## Density of GaP (zinc blende) and the biaxial strain in the (001) plane required for a given value

At what biaxial strain in the (001) plane does the density of GaP (zinc blende) reach 4.235 g/cm³, within 0.007 g/cm³? Calculations with PBEsol in VASP are used to answer this. The available runs are limited to the settings -1.5, -0.75, 0, +0.75 and +1.5 %.

At 0 %, the starting point, the result is 4.165 g/cm³. The search has so far produced a value that is too low. Because stretching a crystal usually lowers its density, it proceeds to -0.75 %, where the result is 4.201 g/cm³.

Drawing a straight line through the two latest results gives roughly -1.46 %. The run is made at -1.5 %, the nearest available, and returns 4.237 g/cm³. That result lies within the tolerance, and the search is complete.

The complete sequence of runs is tabulated below.

```
strain (%)  density (g/cm³)
0                     4.165
-0.75                 4.201
-1.5                  4.237
```